# Which of the crystals of space group I4/mmm meets a target density?

The aim is to identify, from 15 crystals of space group I4/mmm, a crystal whose density equals 7.27 g/cm³ with a tolerance of 0.40 g/cm³. Candidates are calculated one after another with PBEsol in the unnamed plane-wave code. Known values of the mean atomic mass for all candidates are summarised as follows.

```
candidate    mean atomic mass (u)
MnCo5Pt2                    92.47
Al3InN4                     31.47
K4IBr2Cl                    59.82
AgSn3                      116.00
LiTi2                       34.22
Zr2Cu                       82.00
NbRu2N3                     56.18
BaMn2Si2                    60.68
Ca3Cu2Cl2O4                 34.75
LiCu2P2                     39.20
LaRu2P2                     80.60
TlPd3                      130.91
Hf2Ti3N5                    57.06
In3Te2S                    105.29
Ag3Sn4                     114.06
```

The choice of candidates is guided by the observation, from earlier results for crystals of space group I4/mmm, that a higher mean atomic mass tends to coincide with a higher density.

For the first candidate, BaMn2Si2, the calculated density is 5.21 g/cm³.

The result is below the target, so Zr2Cu, with a higher mean atomic mass of 82.00 u, is calculated next and gives 7.28 g/cm³.

This crystal therefore meets the criterion of 7.27 g/cm³, and the search concludes after two runs.